This search runs through 12 crystals that contain sulfur, one calculation at a time, until one has a band gap of 0.90 eV, within 0.09 eV. All calculations use LDA in GPAW with local orbitals. Before these calculations, each structure was relaxed with another method, r2SCAN.

To guide the choice, the table below gives the mean atomic mass of each candidate, which is known in advance.

```
candidate            mean atomic mass (u)
PbS (rock salt)                    119.63
RbYS2 (R-3m)                        59.62
Cd5SnSeS5 (Cm)                      76.67
Ag2HgSnTe2S2 (Fmm2)                106.80
Y2S3 (P-3m1)                        54.80
BeS (zinc blende)                   20.54
GaAgHg2S4 (I-42m)                   88.38
AlCuTeS (P-4)                       62.55
TeS3 (R-3c)                         55.95
AgHgAsS3 (Cc)                       79.93
Mg2SeS (Pmmn)                       39.91
Cd4Hg2Se5S (P3m1)                  106.48
```

The choice of candidates is guided by what earlier results show for crystals that contain sulfur: a higher mean atomic mass usually comes with a smaller band gap.

Starting with Cd4Hg2Se5S, we find a band gap of 0.00 eV. The last result lies below the target, which calls for a lower mean atomic mass. The candidate AgHgAsS3, at 79.93 u, yields 1.14 eV. A straight line through the last two results puts the target at a mean atomic mass of about 85.52 u. Of the candidates left, GaAgHg2S4 comes nearest (88.38 u), and it gives 0.00 eV. After three runs, the search comes up empty. The results point to a mean atomic mass somewhere between 79.93 u and 88.38 u for the wanted crystal, but no remaining candidate has one there. The nearest was AgHgAsS3, at 1.14 eV.